Calculations with PET-MAD-S 1.6 in UPET 0.3.1 were made, one candidate at a time, to find which of 12 crystals of space group R3m reached a maximum zone-centre phonon frequency without LO shift of 640.70 cm⁻¹, within 30.00 cm⁻¹. Each candidate's mean atomic mass was available in advance and is shown in the table below.

| candidate | mean atomic mass (u) |
|---|---|
| TiMoCN | 42 |
| TiNb4C2N3 | 49 |
| InAlSb2 | 96 |
| Al3B2AsP4 | 30 |
| AlBN2 | 16 |
| Cd3PbTe4 | 132 |
| NaPTeSe | 65 |
| SiGeSn2O8 | 39 |
| ZnRuP2 | 57 |
| GaInAs2 | 84 |
| Al4In4Sb3AsP4 | 71 |
| LiSbS2 | 48 |

In selecting candidates, I relied on the trend found earlier for crystals of space group R3m: those with a higher mean atomic mass mostly showed a lower maximum zone-centre phonon frequency without LO shift. The search began with GaInAs2, which gave 242.51 cm⁻¹. The result was too low. A candidate with a lower mean atomic mass was therefore chosen, TiMoCN at 42 u, and it gave 658.32 cm⁻¹. The search therefore ended with this crystal, which came within the tolerance of the target.